There are 12 crystals of space group P-43m. We need one with an entropy at 298 K of 42 J/(K·mol of atoms) within 1 J/(K·mol of atoms). Each candidate is run separately with PBEsol in VASP.

Earlier calculations give the volume per atom of each candidate:

```
candidate,volume per atom (Å³)
ZrHf3Ni4Sn4,18.39
In3BN4,12.41
ZnHg3Se4,27.21
Ga4P3N,17.61
LuY3Ni4Sb4,20.35
Ga3BAs4,20.15
GaB3As4,15.72
MgCd3Te4,34.00
Al3InAs4,24.11
Zn3BeTe4,26.41
Zn3HgSe4,23.92
Al4PN3,12.62
```

Earlier results for crystals of space group P-43m show that a larger volume per atom mostly goes with a higher entropy at 298 K. This guides the choice. Run 1 is In3BN4. The entropy at 298 K comes out at 18 J/(K·mol of atoms). Too low. Next is a crystal with a larger volume per atom: Zn3BeTe4, at 26.41 Å³. It gives 37 J/(K·mol of atoms). Too low, so we look for a larger volume per atom. ZnHg3Se4 has 27.21 Å³. It gives 46 J/(K·mol of atoms). Summary after three runs: the wanted crystal should have a volume per atom from 26.41 Å³ to 27.21 Å³. This estimate comes from the results and the search rule. No remaining candidate fits the interval. The best result was 46 J/(K·mol of atoms), for ZnHg3Se4.